Which share of P replaced by As gives P3N5 (Imm2) the formation energy we want?

Using PBEsol in VASP, we search for the share of P replaced by As at which the formation energy of P3N5 (Imm2) equals 0.3142 eV/atom within 0.0500 eV/atom. You can only run the calculation at the following settings: 0, 33.3, 66.7 and 100 %.

The first run, at 0 %, gives -0.4239 eV/atom.

Our first run sat at the end of the range of settings, and its value came out too low. Only settings on one side remain, so we try 66.7 % next, which gives 0.3178 eV/atom. This is within the tolerance, so the search ends here.